## Screening crystals of space group R3 that contain oxygen for a given minimum direct gap

We look for a minimum direct gap of 4.260 eV, within 0.100 eV, among 12 crystals of space group R3 that contain oxygen. Each candidate is calculated in turn with PBE in the unnamed plane-wave code.

The table below collects the volume per atom for every candidate, as found in earlier calculations.

```
candidate    volume per atom (Å³)
LuAl2GaO6                   10.25
ScAl2BiO6                   10.73
HfTiInCuO6                  12.14
ScAl3O6                      9.47
Na2Nb2Se3O3                 18.61
AlGa3O6                      9.72
HfZn2SnO6                   11.86
LuSc2AlO6                   11.55
LaAl2GaO6                   10.73
Li7NbO6                      9.41
MgZnSn2O6                   11.81
Li2NbSbO6                   10.74
```

For crystals of space group R3 that contain oxygen, earlier results suggest that volume per atom and minimum direct gap move in opposite directions: a larger volume per atom usually means a smaller minimum direct gap. This is how the candidates are chosen.

We start with ScAl3O6. Its minimum direct gap comes out as 5.205 eV. That is above the target, so the next candidate has a larger volume per atom: LuSc2AlO6, at 11.55 Å³. It gives 4.478 eV. A straight line through the last two results puts the target at a volume per atom of about 12.17 Å³. Of the crystals left, HfTiInCuO6 comes nearest, at 12.14 Å³, and gives 1.106 eV. A linear estimate through the last two points gives a volume per atom of about 11.59 Å³. The remaining crystal closest to that is MgZnSn2O6, at 11.81 Å³. It comes out at 1.977 eV. The runs are finished, with no crystal reaching the target. The search rule and the results collected so far suggest a volume per atom between 11.55 Å³ and 11.81 Å³. Among the candidates not yet tried, none falls between these two values. The best result came from LuSc2AlO6, at 4.478 eV.